Finding the biaxial strain in the (100) plane that gives Nb2WMoS8 (Cm) a target volume per atom

At which biaxial strain in the (100) plane does the volume per atom of Nb2WMoS8 (Cm) come to 16.6 Å³, within 0.1 Å³? We answer this with PBE+D3(BJ) calculations in VASP. Runs are available at -3.6, -2.4, -1.2 and 0 % and at no other setting.

The first run, at -2.4 %, gives 17.0 Å³. It is known that stretching a crystal usually gives it more volume. As the present result is too high, the search continues with -3.6 % and finds 16.7 Å³. That meets the target of 16.6 Å³ within the tolerance, and the search stops after two runs.